Calculations with PBEsol in the unnamed plane-wave code were run to find the strain along [001] under uniaxial stress that brought the volume per atom of FeRh2S4 (C2/m) to 14.714 Å³ within 0.010 Å³. No runs could be made outside the settings -1, 0, +1 and +2 %.

Run one was done at 0 % and gave 14.634 Å³.

Because stretching a crystal usually gives it more volume, and because the value so far was too low, the search continued with +2 %. This run gave 14.785 Å³.

By linear estimate from the two latest runs, the target lay near +1.1 %. The next run used +1 % and gave 14.711 Å³.

This was within the tolerance, and the search ended after three runs.